This search concerns GeO2 (rutile): which pressure brings its lattice parameter a to 4.377 Å, within 0.002 Å? Each run is a calculation with rigid-ion Morse in LAMMPS. Runs can be carried out at the following settings only: 0, 3, 6 and 9 GPa.

The first run, at 0 GPa, gives 4.426 Å. The value obtained is too high. Physically, pressure usually shortens the lattice parameters. The search accordingly proceeds to 6 GPa, with a result of 4.393 Å. A linear estimate through the two latest runs gives about 8.9 GPa. The run at the nearest setting, 9 GPa, yields 4.377 Å. This agrees with the target of 4.377 Å within the tolerance. The search stops.

The table below records each run in the order performed.

| pressure (GPa) | a (Å) |
|---|---|
| 0 | 4.426 |
| 6 | 4.393 |
| 9 | 4.377 |